The question here is which biaxial strain in the (0001) plane gives GaInN2 (P3m1) a longitudinal speed of sound of 6.297 km/s, within 0.010 km/s. I calculated it with PBEsol in Quantum ESPRESSO 7.5. Runs are possible at -3, -2, -1 and 0 % and at no other settings.

At 0 % the result is 6.161 km/s. Since the starting setting was already an extreme one and the result was too low, I could only move in one direction. The next run, with -2 %, gives 6.298 km/s. The target of 6.297 km/s is met within the tolerance, and the search stops. If I interpolate between runs, the setting for exactly 6.297 km/s is about -1.99 %.